Which of 11 crystals that contain aluminium has a formation energy of −0.1313 eV/atom, within 0.0300 eV/atom? The formation energy is calculated with SevenNet-0 in SevenNet, one candidate at a time.

Earlier calculations provide the following volume per atom for the candidates.

```
candidate            volume per atom (Å³)
YAl4Ga2InO12 (R3)                  10.398
Al3CuPt (P3m1)                     15.703
AlGa3Bi2As2 (Cm)                   28.171
Al2CoCu (Heusler)                  12.217
GaAlN2 (R-3m)                       8.934
Ta4Al11Ni (C222)                   15.665
Al2Ga5Sb4As3 (R3m)                 27.265
Al6CoNi3Rh2 (Pmm2)                 12.577
Al2Cu2Au3Pd2 (P3m1)                15.316
AlCu (CsCl type)                   13.307
ScAlInN3 (P3m1)                    11.082
```

In earlier results for crystals that contain aluminium, the volume per atom and the formation energy mostly rise together: a larger volume per atom comes with a higher formation energy. The search uses this.

The search starts with Al6CoNi3Rh2, which gives −0.7949 eV/atom.

To raise the value, a candidate with a larger volume per atom is taken: Al3CuPt, at 15.703 Å³. The result is −0.6350 eV/atom.

A straight line through the two most recent points reaches the target at a volume per atom of roughly 25.550 Å³. The nearest candidate left is Al2Ga5Sb4As3, at 27.265 Å³, and its result is −0.2417 eV/atom.

A value below the target calls for a larger volume per atom. The choice is AlGa3Bi2As2, whose volume per atom is 28.171 Å³, and its result is −0.1303 eV/atom.

AlGa3Bi2As2 gives −0.1303 eV/atom and satisfies the requirement. In total, four runs were made.